Target: a band gap of 4.597 eV for Si2GeO6 (C2), within 0.007 eV, set by biaxial strain in the (001) plane. Runs use PBE in VASP 6.6.1. Runs can be performed at -2, -1, 0, +1 and +2 % and at no other setting.

At 0 %, the first result is 4.564 eV. The value is too low. With only one run, the direction is unknown, so +2 % is tried next and gives 4.485 eV.

The last two runs, joined by a straight line, reach the target at about -0.8 %. The run at -1 %, the nearest setting, yields 4.598 eV. The target 4.597 eV is met within the tolerance, which ends the search after three runs.